# Screening crystals of space group P4/mmm for a specified density of states near the Fermi level

The target is a density of states near the Fermi level of 0.50 states/eV per atom, within 0.02 states/eV per atom, among 9 crystals of space group P4/mmm. Calculations with r2SCAN+rVV10 in VASP 6.6.1 were done for one candidate at a time. Before these calculations, the structures were relaxed using a different method, PBE.

The following table lists the known mean atomic mass of each candidate.

```json
[
  {"candidate": "FePd", "mean atomic mass (u)": 81},
  {"candidate": "Mn2ZnNi", "mean atomic mass (u)": 58},
  {"candidate": "SrFeCO2", "mean atomic mass (u)": 37},
  {"candidate": "FePt", "mean atomic mass (u)": 125},
  {"candidate": "MoTeS6", "mean atomic mass (u)": 52},
  {"candidate": "Ba2TiRuO6", "mean atomic mass (u)": 52},
  {"candidate": "PdPt", "mean atomic mass (u)": 151},
  {"candidate": "FeNi", "mean atomic mass (u)": 57},
  {"candidate": "MoTeSe6", "mean atomic mass (u)": 87}
]
```

Earlier results for crystals of space group P4/mmm show that those with a higher mean atomic mass mostly have a higher density of states near the Fermi level, and this was used to guide the choice of candidates.

For the first candidate, Ba2TiRuO6, the density of states near the Fermi level is 0.14 states/eV per atom. As this is too low, a crystal with a higher mean atomic mass was needed, and FePd, at 81 u, gives 0.62 states/eV per atom. Since the result is too high, I moved to Mn2ZnNi, whose mean atomic mass is lower at 58 u, and this gives 0.49 states/eV per atom. This is within the tolerance, so this crystal is the one that was being looked for.